### The biaxial strain in the (001) plane at which GaN (rock salt) reaches the wanted minimum direct gap

To find the biaxial strain in the (001) plane that gives GaN (rock salt) a minimum direct gap of 3.207 eV (within 0.010 eV), I ran CP2K 2026.2 with LDA at several settings. We can only run it at -4.5, -3, -1.5 and 0 %.

I began with a run at 0 %. It came out at 2.997 eV.

My first run was at an end of the range. The value came out too low. That leaves settings on one side only, so I moved to -3 %. It gives 3.100 eV.

Still short of the target, though the direction was right. I tried -4.5 % next. The result was 3.206 eV.

This lies within the tolerance of the target. The search took three runs.